**Searching among crystals with the rock-salt structure for a prescribed static permittivity**

The question is which of 11 crystals with the rock-salt structure has a static permittivity of 5.4, to within 0.3. The static permittivity is calculated for one candidate at a time with the unnamed code at the r2SCAN+D3(BJ)-ATM level.

The table below lists the band gap of each candidate, taken from calculations carried out previously.

| candidate | band gap (eV) |
|---|---|
| CaO | 4.20 |
| MgSe | 2.51 |
| NaI | 4.53 |
| NaH | 4.45 |
| KF | 6.99 |
| LiH | 3.61 |
| NaCl | 6.06 |
| NaBr | 5.06 |
| CaTe | 1.91 |
| MgS | 3.50 |
| CaSe | 2.48 |

In earlier results for crystals with the rock-salt structure, the band gaps and static permittivities have mostly moved in opposite directions, a larger band gap usually meaning a lower static permittivity. The selection follows this pattern.

We begin with MgS, which gives 13.7.

Being too high, the result points towards a larger band gap. The choice falls on KF (6.99 eV), which gives 5.3.

After two runs, KF is found to meet the target of 5.4, with 5.3.